To find at which strain along [1-100] under uniaxial stress the maximum zone-centre phonon frequency without LO shift of TaN (WC type) comes to 430.37 cm⁻¹, within 0.80 cm⁻¹, we ran calculations with MACE-MPA-0 in MACE. Only the settings 0, +0.8, +1.6 and +2.4 % can be used for the calculations.

Starting at 0 %, the calculation gives 446.60 cm⁻¹. The starting setting sat at the edge of what is available, and the value it produced is too high. That leaves only settings on one side. Running +1.6 % next gives 436.17 cm⁻¹. A straight line through the last two runs reaches the target at about +2.49 %. The nearest available setting is +2.4 %, which gives 430.48 cm⁻¹. This is within the tolerance, so the search ends here after three runs.